**Selecting a crystal from the films that contain aluminium by its ionisation energy**

To find a crystal among 14 films that contain aluminium with an ionisation energy of 5.01 eV (within 0.10 eV), candidates were calculated one after another at the r2SCAN+rVV10 level using VASP. All calculations were carried out on structures that had been relaxed beforehand using PBEsol. For each candidate, the table below gives the band gap obtained in earlier calculations.

| candidate | crystal structure | film | band gap (eV) |
|---|---|---|---|
| AlGaInN3(010) | Cm | 14.7 Å | 1.6 |
| Al2B3SbN6(11-20) | – | 9 Å, Sb at the surface | 3.4 |
| AlGaInAs3(11-20) | P3m1 | 8.2 Å | 1.4 |
| Al3Sb2P(110) | – | 13 Å, P at the surface | 0.8 |
| Li2AlGaO4(010) | C2/m | 4.3 Å | 2.5 |
| AlIn2Sb2As(11-20) | P3m1 | 11.1 Å | 0.9 |
| Al3Ga2AsP4(11-20) | R3m | 7.8 Å | 1.5 |
| Al2CO(11-20) | P-6m2 | 3.5 Å | 2.5 |
| AlBN2(11-20) | – | 9 Å, Al at the surface | 3.1 |
| Al2Ge2O7(001) | C2/c | 9.1 Å | 4.1 |
| Al2SbP(11-20) | R3m | 10.3 Å | 0.6 |
| AlSb(110) | zinc blende | 8.7 Å | 0.9 |
| Al3In2N5(001) | – | 10 Å, In at the surface | 0.4 |
| Sc2Al3N5(001) | – | 10 Å, Sc at the surface | 0.8 |

Among films that contain aluminium, a larger band gap has mostly gone with a higher ionisation energy in earlier results, and the choice of candidates is guided by this.

1. The search starts with Sc2Al3N5(001), which yields an ionisation energy of 2.62 eV.
2. Since the result falls short of the target, we moved to a larger band gap and calculated Li2AlGaO4(010) (2.5 eV), obtaining 5.60 eV.
3. As the result is too high, AlGaInN3(010) was taken next because of its smaller band gap, 1.6 eV, and it gives 5.43 eV.
4. With the result above the target, we turned to AlGaInAs3(11-20), whose band gap of 1.4 eV is smaller, and found 5.35 eV.
5. The value lies above the target, and the next candidate, AlIn2Sb2As(11-20), has a smaller band gap of 0.9 eV. It yields 5.01 eV.

With this result, the search has found the crystal it was looking for, after five runs.